The question is at which biaxial strain in the (001) plane the volume per atom of Al4As3P (Pmm2) reaches 23.50 Å³, within 0.03 Å³. I approached it with PBE calculations in CP2K. Please keep in mind that only 0, +1, +2 and +3 % can be computed. Intermediate settings are not accessible.

At 0 %, the calculation gives 22.82 Å³.

Because stretching a crystal usually gives it more volume, and the current value is too low, the appropriate next step is +1 %. The run there gives 23.06 Å³.

Linearly, the target would be reached at about +2.8 %. The nearest setting available is +3 %, and it yields 23.50 Å³.

This lies within the tolerance, so the search ends here.

The full set of runs, in the order in which they were carried out, is given below.

| strain (%) | volume per atom (Å³) |
|---|---|
| 0 | 22.82 |
| 1 | 23.06 |
| 3 | 23.50 |